We sought the strain along [1-100] under uniaxial stress at which the volume per atom of ZrNiCu (P-62m) reaches 15.08 Å³ within 0.01 Å³, using PBE calculations in VASP. Calculations are available only at the following settings: -1.5, -0.75, 0, +0.75 and +1.5 %.

The search started at 0 % with a result of 15.13 Å³.

It is known that stretching a crystal usually gives it more volume. As the value so far was too high, the search moved to −0.75 %, where the result was 15.11 Å³.

A linear estimate from the last two results places the target near −1.87 %. At the closest available setting, −1.5 %, we obtain 15.08 Å³.

This agrees with the target of 15.08 Å³ within the tolerance, and the search ends after three runs.